We are given 12 crystals that contain magnesium and need one with an effective hole mass of 0.28 mₑ, to within 0.02 mₑ. Candidates are calculated one by one using PBEsol in VASP 6.6.1.

Here are the candidates together with their band gap, taken from earlier calculations.

| candidate | band gap (eV) |
|---|---|
| Mg3Zn4HgS8 (R3m) | 1.753 |
| MgCuAgSiSe4 (I-4) | 0.666 |
| Ca2Mg4Bi3Sb (P3m1) | 0.638 |
| MgPb2Se2S (Immm) | 0.570 |
| Mg3SiGe2P3N3 (P31m) | 1.419 |
| Mg2AlTlI8 (Cmmm) | 0.388 |
| MgZnCd2Te3Se (P1) | 1.044 |
| Mg3PbTe2Se2 (Cm) | 1.597 |
| MgZnSi2Sb4 (I-4) | 0.461 |
| MgZn3CdSe5 (Imm2) | 1.159 |
| MgCdO2 (P3m1) | 0.754 |
| Mg5Cd3S8 (P-42m) | 2.293 |

Here we rely on earlier results for crystals that contain magnesium, in which a larger band gap mostly goes together with a larger effective hole mass.

Starting with MgZnSi2Sb4, the calculation gives an effective hole mass of 0.10 mₑ.

As the value falls short of the target, the next candidate should have a larger band gap. This is MgZnCd2Te3Se, at 1.044 eV, which gives 0.22 mₑ.

A straight line through the last two results puts the target at a band gap of about 1.336 eV. Of the remaining candidates, Mg3SiGe2P3N3 (1.419 eV) comes nearest and gives 0.35 mₑ.

Next, a linear estimate gives a band gap of about 1.217 eV, and MgZn3CdSe5, with 1.159 eV, is the closest candidate left. It gives 0.29 mₑ.

That result matches the target of 0.28 mₑ, and the search stops after four runs.